This search aimed to find the strain along [111] under uniaxial stress that brings the uniaxial stress of Si3N4 (I-43d) to 11.51 GPa, within 1.00 GPa. All runs used MACE-MPA-0 in MACE. The possible settings were -2.4, -1.2, +1.2 and +2.4 %, and runs were restricted to these.

At +1.2 %, the first calculation gave 5.87 GPa.

Because more stretching needs more tensile stress and the last result was too low, the next setting followed directly: +2.4 %. Its run gave 11.39 GPa. This was close enough to 11.51 GPa, which ended the search after two runs.